Searching films that contain titanium for a given density of states near the Fermi level

To find a crystal with a density of states near the Fermi level of 0.820 states/eV per atom, within 0.040 states/eV per atom, candidates from a set of 13 films that contain titanium are calculated one by one. The calculations use PBE in VASP 6.6.1.

The following table collects the mean nearest-neighbour distance of the candidates, as found in earlier calculations.

\begin{tabular}{lrrr}
\hline
candidate & crystal structure & film & mean nearest-neighbour distance (Å) \\
\hline
Ti2RuRe(110) & Heusler & 4.4 Å & 2.54 \\
TiAs(11-20) & P6\_3/mmc & 7.3 Å & 2.50 \\
Ti2Pd3(001) & Cmcm & 9.3 Å & 2.60 \\
Ti4Ni3W2(111) & – & 10 Å, W at the surface & 2.45 \\
Ti2TaN3(110) & – & 9 Å, Ta at the surface & 2.10 \\
TiNb2Mo(010) & – & 9 Å, Ti at the surface & 2.76 \\
Zr3TiN2(010) & Amm2 & 7.7 Å & 2.17 \\
Ti2Cd(110) & I4/mmm & 4.1 Å & 2.77 \\
Ti2Pt2Si3Ge(010) & – & 9 Å, Ge at the surface & 2.44 \\
ZrTiC2(010) & Pmmn & 9.1 Å & 2.20 \\
HfTi2N3(10-10) & P-3m1 & 5.4 Å & 1.96 \\
HfTi2CN2(110) & I4/mmm & 8.9 Å & 2.09 \\
TiMo(001) & P2\_1/m & 20.2 Å & 2.61 \\
\hline
\end{tabular}

Within films that contain titanium, previous results show a link between the two properties: a larger mean nearest-neighbour distance mostly means a higher density of states near the Fermi level. The next candidate is chosen with this in mind.

The search begins with Ti2TaN3(110), which gives 0.478 states/eV per atom. The last result is too low, so a crystal with a larger mean nearest-neighbour distance is next: ZrTiC2(010), whose mean nearest-neighbour distance is 2.20 Å. It gives 0.180 states/eV per atom. Against the rule of thumb, the result moved away from the target with ZrTiC2(010). The mean nearest-neighbour distance does not account for everything, so the search goes on. To bring the result up, the search picks a crystal with a larger mean nearest-neighbour distance: Ti2Pd3(001) (2.60 Å). It gives 0.983 states/eV per atom. Too high, so the next choice is TiAs(11-20), whose mean nearest-neighbour distance is smaller (2.50 Å). The result is 0.845 states/eV per atom. The search stops here, since this crystal is the one that was looked for.